## Pressure that gives Ti6AlSiC4 (P-6m2) the wanted lattice parameter c

The workflow varies the pressure for Ti6AlSiC4 (P-6m2). It stops when the calculated lattice parameter c is within 0.0200 Å of 17.8073 Å. All runs use MACE-MPA-0 in MACE 0.3.16. The available settings are limited to 0, 2, 4 and 8 GPa.

The first run is at 0 GPa. It gives 18.1715 Å. The current value is too high. It is known that pressure usually shortens the lattice parameters. The search therefore moves to 4 GPa, which gives 17.9512 Å. A linear estimate from the last two runs puts the target near 6.6 GPa. The closest setting that can be used is 8 GPa. It gives 17.8019 Å. The result is close enough to the target. The search finishes after three runs.